## Target maximum zone-centre phonon frequency without LO shift for CdZnS2 (R3m): a search over the biaxial strain in the (10-10) plane

The aim here is to find the biaxial strain in the (10-10) plane that gives CdZnS2 (R3m) a maximum zone-centre phonon frequency without LO shift of 327 cm⁻¹ within 1 cm⁻¹. All calculations were done with PBEsol in VASP. Only -1.5, -1, -0.5 and 0 % can be used as settings.

Starting at 0 %, I obtain 324 cm⁻¹.

The value from the first run, taken at an end of the range, was too low. The settings left to try all lie on the same side of it. Of these, -0.5 % is next, with a result of 327 cm⁻¹. That is close enough to the target of 327 cm⁻¹, and no further runs were needed.